**Tuning the mean nearest-neighbour distance of Li2HfF6 (P-31m) by thickness of a film with (10-10) faces**

The aim of this series is to determine at which thickness of a film with (10-10) faces the mean nearest-neighbour distance of Li2HfF6 (P-31m) reaches 1.9398 Å, within 0.0020 Å. Calculations with PBEsol in VASP 6.6.1 are used to answer this. The runs are restricted to 4.3, 8.6, 12.9 and 17.2 Å, and no other settings are available.

The initial run was made at 8.6 Å and produced 1.9446 Å.

As the value is too high and the direction of the dependence is not yet known, a second run followed at 4.3 Å, with the result 1.9385 Å. This value agrees with the target of 1.9398 Å within the tolerance, and the search ends here.